This section determines the shear strain between [001] and [010] at which YScInN3 (Cm) has a band gap of 0.91 eV, within 0.01 eV, using PBEsol in GPAW. Runs are restricted to 0, +1.5, +3 and +4.5 %, and no intermediate settings can be computed.

The search begins at 0 %, which gives 0.97 eV. Because the opening run already used the outermost setting and came out too high, the search could move in one direction only. The next run used +1.5 %, with the result 0.94 eV.

From a linear estimate through the last two runs, the target lies at about +3.0 %. The closest setting, +3 %, gives 0.91 eV. This lies within the tolerance, and the search ends here.